This workflow looks for the biaxial strain in the (0001) plane that brings the density of Zn3HgS4 (P3m1) to 5.158 g/cm³, allowing a deviation of 0.010 g/cm³, and answers the question with PBEsol calculations in the unnamed code. The available settings are -2, -1, 0, +1 and +2 %, and runs at any other setting are not possible.

A first calculation at 0 % yields 5.288 g/cm³. It is known that stretching a crystal usually lowers its density. With the value so far too high, the workflow continues on the side this indicates and calculates +2 %, which yields 5.153 g/cm³. The result is within the tolerance, so the workflow accepts it and stops the search.